The task is to find the biaxial strain in the (001) plane that gives GaCuPCl (I2_12_12_1) a band gap of 0.673 eV, to within 0.007 eV. The band gap is calculated with PBE in CP2K. The available runs are limited to -1.5, -1, -0.5 and 0 %.

The search starts at 0 %, where the value is 0.770 eV.
With the first run at the edge of the range and its value too high, one side of the range is closed. The next run is at −1 %. Its value is 0.676 eV.
This meets the target of 0.673 eV within the tolerance. The search stops after two runs.